Which of 13 crystals that contain rhodium has a maximum zone-centre phonon frequency without LO shift of 413.42 cm⁻¹, within 8.00 cm⁻¹? You calculate the maximum zone-centre phonon frequency without LO shift for one candidate at a time with PET-OMat-S in UPET. Earlier calculations give the mean nearest-neighbour distance for every candidate. We collect these values in the following table.

```
candidate	structure	mean nearest-neighbour distance (Å)
Al4CuRh	Cmmm	2.534
CuAg2Rh	P4/mmm	2.743
CuRhMo2	P4mm	2.635
Co4NiRh	Cm	2.470
Co6Rh	Cmcm	2.356
Al4Pt3Rh	R3	2.569
CuRhO2	I4_1/amd	2.088
Co2Rh	I4/mcm	2.313
PtRhIr2	P4/mmm	2.666
Al3RhIr2	P4/mmm	2.601
Rh2P	Pnma	2.300
RhMo3	P-6m2	2.739
Co2RhRu	C2/m	2.572
```

The choice follows a trend from earlier results for crystals that contain rhodium. Where the mean nearest-neighbour distance is larger, the maximum zone-centre phonon frequency without LO shift is mostly lower.

For Al4Pt3Rh, the first candidate, you obtain 344.42 cm⁻¹.

Too low, so you choose Co4NiRh, whose mean nearest-neighbour distance is smaller at 2.470 Å. The calculation gives 286.04 cm⁻¹.

The result for Co4NiRh moves away from the target, against the rule of thumb, so the mean nearest-neighbour distance is not all that counts. The search continues. To raise the value, you take CuRhO2, with a smaller mean nearest-neighbour distance (2.088 Å), and obtain 469.16 cm⁻¹.

Since the value exceeds the target, Rh2P comes next, with a larger mean nearest-neighbour distance of 2.300 Å. It gives 407.96 cm⁻¹.

That matches the target of 413.42 cm⁻¹, and the search ends after four runs.